This entry seeks the biaxial strain in the plane normal to [111] at which SnTe (rock salt) has an energy above the undeformed crystal of 8.4 meV/atom. A deviation of 0.4 meV/atom is accepted. The runs use r2SCAN in the unnamed code. Runs are available only at the following settings: +0.42, +0.83, +1.25, +1.67, +2.08 and +2.5 %.

Starting at +2.08 % gives a value of 5.9 meV/atom.

The result up to now is too low. The relevant fact is that the energy rises as the crystal is deformed further. This points toward +2.5 %. At +2.5 % the value is 8.5 meV/atom.

This value counts as a match for the target of 8.4 meV/atom. The search ends here.